The effective electron mass of Si2GeN4 (Cc) as a function of biaxial strain in the (001) plane

This exercise finds the biaxial strain in the (001) plane giving Si2GeN4 (Cc) an effective electron mass of 0.60 mₑ, within 0.04 mₑ. All runs are PBEsol+D3(BJ) calculations in SIESTA 5.4.2. The crystal structures were relaxed with PBEsol before these calculations. The choice of settings is limited to -2, -1, 0, +1 and +2 %.

The search begins at −1 %, with a result of 0.83 mₑ.

This is too high, and one run does not show which way to go. A second run at +1 % gives 0.49 mₑ.

The linear estimate from the last two runs is about +0.4 %. We use the closest setting, 0 %, and get 0.60 mₑ.

The deviation from the target of 0.60 mₑ is within the tolerance, so no further runs are needed.